**Films that contain tellurium screened for a given ionisation energy**

We searched 10 films that contain tellurium for one with an ionisation energy of 6.1 eV, within 0.1 eV, calculating the ionisation energy of each candidate in turn with r2SCAN in GPAW 26.7.0. For each candidate, the band gap was available from previous calculations. These values are listed here.

| candidate | crystal structure | film | band gap (eV) |
|---|---|---|---|
| MgPbTeSe(11-20) | R3m | 6.4 Å | 1.0 |
| MgTe(11-20) | wurtzite | 13.8 Å | 3.3 |
| CdHgTeS(11-20) | R3m | 4.4 Å | 2.1 |
| SnPbTeS(100) | Pmmn | 4.4 Å | 1.0 |
| Cd2TeSe(100) | P4/nmm | 8.3 Å | 1.3 |
| InTlTe2(101) | I4/mcm | 10.9 Å | 1.1 |
| Pb6Te5Se(10-10) | P-3m1 | 11.7 Å | 0.7 |
| Zn2HgTe3(11-20) | P3m1 | 6.6 Å | 1.7 |
| YTeCl(11-20) | P6_3mc | 6.4 Å | 1.9 |
| CdPbTeS(11-20) | R3m | 6.3 Å | 2.2 |

We used a trend seen in earlier results for films that contain tellurium: a larger band gap mostly went with a higher ionisation energy.

Pb6Te5Se(10-10) was taken first, and its ionisation energy came out at 4.8 eV. Since the value was too low, the next candidate had a larger band gap. This was MgTe(11-20), with a band gap of 3.3 eV, and it gave 6.2 eV. This was the crystal we had been looking for, and the search ended there.